Adjustment of biaxial strain in the (001) plane to reach the required mean nearest-neighbour distance of Hf4P4C (I4/mmm)

The task was to find the biaxial strain in the (001) plane at which the mean nearest-neighbour distance of Hf4P4C (I4/mmm) reached 2.4287 Å, within 0.0010 Å. This was determined with PBE calculations in CP2K 2026.2. No runs could be made outside the settings -3.6, -2.4, -1.2 and 0 %.

A first calculation at 0 % returned 2.4394 Å. The last result was too high. The next setting, -2.4 %, was chosen on the side indicated by the fact that stretching a crystal usually moves its atoms apart. It gave 2.4192 Å. A straight-line estimate through the last two results gave roughly -1.3 %. Rounded to the nearest available setting, -1.2 %, this yielded 2.4291 Å. That value lay within the tolerance, and the search was closed.